# A target electron affinity among films with (110) faces

The aim is an electron affinity of 1.97 eV (within 0.08 eV) among 11 films with (110) faces. PBE calculations in GPAW treat one candidate at a time. Previously calculated values of the mean nearest-neighbour distance for all candidates are collected in the table that follows.

| candidate | crystal structure | film | mean nearest-neighbour distance (Å) |
|---|---|---|---|
| CdS(110) | zinc blende | 8.4 Å | 2.50 |
| GaSb(110) | zinc blende | 4.4 Å | 2.64 |
| AlCuTe2(110) | I-42d | 8.6 Å | 2.57 |
| YPbPSe(110) | P4/mmm | 8.9 Å | 2.85 |
| GaAgSe2(110) | I-42d | 6.4 Å | 2.45 |
| CuCl(110) | zinc blende | 9.6 Å | 2.29 |
| YPtBi(110) | half-Heusler | 11.9 Å | 2.84 |
| LiI(110) | – | 11 Å, I at the surface | 2.86 |
| ZnTe(110) | zinc blende | 13.1 Å | 2.63 |
| Al3PN2(110) | Cmc2_1 | 5.0 Å | 1.94 |
| CsRbI2(110) | – | 11 Å, Rb at the surface | 3.70 |

The choice of candidates relies on a trend from earlier results for films with (110) faces: a larger mean nearest-neighbour distance mostly goes with a smaller electron affinity. The first candidate, AlCuTe2(110), gives an electron affinity of 4.03 eV. A larger mean nearest-neighbour distance is needed, and CsRbI2(110) (3.70 Å) is calculated next, returning 1.95 eV. Since this agrees with the target of 1.97 eV, the search ends with this crystal.